To find the biaxial strain in the (0001) plane at which NaLiBrCl (R3m) has an in-plane stress of 0.694 GPa (within 0.100 GPa), calculations were run with PET-OMat-S using UPET. The settings covered by the runs are -3, -1.5, +1.5 and +3 %. No other settings can be checked with this data.

The first setting tried is -3 %, and the result is -1.640 GPa. We know that more stretching needs more tensile stress. With the value so far too low, the next run is placed at +1.5 %. It gives 0.665 GPa. Since this falls within the tolerance, the search is complete.